For Cu3Au4PdSn4 (C2/m), the question is which pressure brings the mean nearest-neighbour distance to 2.6823 Å within 0.0020 Å. Calculations with PBEsol in SIESTA were used to find out. Only a fixed set of settings was available for the calculations, namely 0, 1.5, 3 and 6 GPa, so the answer has to be one of these.

At 6 GPa, the first calculation gives 2.6514 Å. It is known that pressure usually brings the atoms closer together. As the result up to this point was too low, this pointed towards 1.5 GPa, which gave 2.6741 Å. A straight line through the last two runs reaches the target at about −0.1 GPa. The nearest available setting is 0 GPa, which gives 2.6830 Å. The result is within the tolerance of the target, so the search finished after three runs.